## Cd2TeS (P3m1): adjusting the share of S replaced by Se to obtain a set volume per atom

For Cd2TeS (P3m1), the share of S replaced by Se was varied to bring the volume per atom to 31.298 Å³, within 0.090 Å³. Each run was a PBEsol calculation in Quantum ESPRESSO 7.5. Runs were possible only at the settings 0, 25, 50, 75 and 100 %, so the calculations were limited to these values.

The first run, at 50 %, gave 30.302 Å³. The value was below the target. Since one run could not show the direction, a second run was made at 0 %, which gave 29.392 Å³. Going the other way, the next run was made at 75 %. It gave 30.764 Å³. Since the last step moved toward the target without reaching it, the next run was made further on, at 100 %, and gave 31.260 Å³. As this was close enough to 31.298 Å³, the search was finished.

All the runs described above are listed in the table below, in the order in which they were carried out.

| share replaced (%) | volume per atom (Å³) |
|---|---|
| 50 | 30.302 |
| 0 | 29.392 |
| 75 | 30.764 |
| 100 | 31.260 |